### Which pressure gives Sn2Te6C (C222) the wanted volume per atom

This search looks for the pressure that gives Sn2Te6C (C222) a volume per atom of 41.77 Å³, within 0.20 Å³. Each run is a calculation with r2SCAN in the unnamed plane-wave code. Runs were possible at a fixed set of values, namely 0, 1, 2 and 3 GPa.

The search begins at 0 GPa, which gives 43.78 Å³.

The value stands too high at this point. Because pressure lowers the volume per atom, the right move is clear. The search goes to 1 GPa. There it finds 41.78 Å³.

The value falls within the tolerance. With two runs, the search is complete.